We ask at which pressure the density of H2SeC6S2I2 (P-1) reaches 3.986 g/cm³, within 0.040 g/cm³. r2SCAN+rVV10 calculations in the unnamed code answer this. Calculations are available only at 0, 2, 4, 6 and 8 GPa.

The first run, at 0 GPa, gives 3.436 g/cm³. Because pressure raises the density, a result that is too low points to 2 GPa. That setting gives 3.757 g/cm³. A straight line through the last two points meets the target near 3.4 GPa. We take 4 GPa, the nearest setting, which gives 3.975 g/cm³. The tolerance is met, and the search ends here.

The following table gives every run in sequence.

```
pressure (GPa)  density (g/cm³)
0                         3.436
2                         3.757
4                         3.975
```